## Finding a wanted ionisation energy among films with (11-20) faces

I used PBE in GPAW 26.7.0 to find which of 10 films with (11-20) faces reaches an ionisation energy of 4.3 eV. The tolerance was 0.1 eV, and each run covered one candidate. Each candidate's band gap is known from earlier calculations, as follows:

| candidate | crystal structure | film | band gap (eV) |
|---|---|---|---|
| CaAl2SiPb(11-20) | P3m1 | 4.3 Å | 0.7 |
| Si2GeSnC2(11-20) | P3m1 | 7.1 Å | 0.1 |
| AgBiAsI(11-20) | P3m1 | 8.5 Å | 0.6 |
| Li2Ga2Se3S(11-20) | – | 8 Å, S at the surface | 1.4 |
| SrMg2N2(11-20) | P-3m1 | 3.6 Å | 0.5 |
| GaInS3(11-20) | R3c | 12.9 Å | 1.4 |
| AlIn2As2P(11-20) | P3m1 | 8.4 Å | 1.2 |
| CsKPtBr3Cl3(11-20) | R3m | 11.2 Å | 1.6 |
| GaAlP2(11-20) | R3m | 3.9 Å | 2.1 |
| AlAgTe2(11-20) | R-3m | 4.1 Å | 2.2 |

Among films with (11-20) faces, a larger band gap mostly goes with a higher ionisation energy. That is what earlier results show. It guided my choice here.

I started with Li2Ga2Se3S(11-20), which gives 5.8 eV. The value is too high. Next came SrMg2N2(11-20), with a smaller band gap of 0.5 eV. That gives 3.1 eV. From the last two runs, a linear estimate gives a band gap of roughly 0.9 eV. CaAl2SiPb(11-20) has 0.7 eV, the nearest of those left. The result is 4.3 eV. That matches the target of 4.3 eV. The search ends with this crystal, after three runs.